The aim is to find the biaxial strain in the (111) plane at which the volume per atom of Si (diamond) reaches 19.731 Å³, within 0.060 Å³. Calculations with modified Tersoff in LAMMPS answer this. Runs could be carried out at -2, -1, 0, +1 and +2 % and at no other setting.

The initial setting is −2 %. It gives 19.442 Å³.

It is known that stretching a crystal usually gives it more volume. With the current value too low, this fixes the side on which the next setting lies. The run at 0 % gave 20.052 Å³.

The last two runs suggest, by a linear estimate, a setting of about −1.1 %. The closest available one is −1 %. It gives 19.743 Å³.

The result meets the target of 19.731 Å³ within the tolerance. No further run is needed, and the search ends after three runs.